Among 11 crystals that contain tin, we seek a bulk modulus of 41.32 GPa, allowing a deviation of 0.90 GPa. Calculations with rev-vdW-DF2 in CP2K 2026.2 proceed one candidate at a time.

For each candidate, the volume per atom is already known from previous calculations. The table collects these values.

| candidate | volume per atom (Å³) |
|---|---|
| MoSnTe4 (P3m1) | 29.966 |
| Sn2TeS (P4/mmm) | 30.015 |
| Si3Sn4C (Pm) | 23.044 |
| K2Sn2SbP (P3m1) | 33.681 |
| GeSnS2 (R3m) | 23.168 |
| ZnSnS2 (R3m) | 25.314 |
| SrSnO3 (cubic perovskite) | 14.001 |
| SnBiSbTe4 (R3m) | 34.641 |
| SnS2 (CdI2 type) | 23.183 |
| HfSnS4 (P3m1) | 22.887 |
| CuSnO2 (P4mm) | 16.088 |

The choice of the next candidate follows a trend seen in earlier results for crystals that contain tin: a larger volume per atom mostly comes with a lower bulk modulus.

For HfSnS4, our first candidate, the calculation yields 37.23 GPa. We are below the target and move to CuSnO2, whose volume per atom of 16.088 Å³ is smaller. This gives 40.51 GPa. With this crystal the search reaches its goal. It takes two runs in all.